For AlGaIn2O6 (Cm), we look for the biaxial strain in the (001) plane that gives a volume per atom of 11.610 Å³, to within 0.030 Å³. Each run is a MACE-MPA-0+D3(BJ) calculation in MACE 0.3.16. The choice is restricted to -3, -2, -1 and 0 %, since these are the only settings at which a run can be made.

Our first calculation is made at 0 %. It gives 11.810 Å³. So far the value is too high. Physics gives a clear hint here: stretching a crystal usually gives it more volume. Following that hint, we move to −2 % and obtain 11.454 Å³. A straight line through the last two runs reaches the target at about −1.1 %. The nearest setting available is −1 %, which gives 11.628 Å³. The run at −1 %, with 11.628 Å³, meets the target, and we stop after three runs.